# Adjustment of share of Sn replaced by C to meet a density specification for Si2Sn (I4_1/amd)

This memo reports a search for the share of Sn replaced by C at which Si2Sn (I4_1/amd) has a density of 3.4 g/cm³, to within 0.1 g/cm³. All runs use PET-OMat-S in UPET 0.3.1. Runs are available only at 0, 25, 50, 75 and 100 %.

Starting at 100 % yields 2.9 g/cm³. Run one was made at the end of the range and returned too low a value. That leaves settings on one side only. 50 % comes next and gives 3.7 g/cm³. Drawing a straight line through the last two results puts the target near 69 %. At 75 %, the nearest setting available, the result is 3.3 g/cm³. That meets the target: at 75 %, the result is 3.3 g/cm³, after three runs in total.